The aim is to find the biaxial strain in the (001) plane at which ZrO2 (P4_2/mnm) has a mean nearest-neighbour distance of 2.1007 Å, to within 0.0020 Å. Calculations use PBE in GPAW. Only the settings -2.25, -1.5, -0.75 and 0 % can be used.

A first calculation at -1.5 % yields 2.0858 Å. The current result is too low. It is known that stretching a crystal usually moves its atoms apart. This points to -0.75 %, which gives 2.1001 Å. That is close enough to 2.1007 Å. No further runs are needed.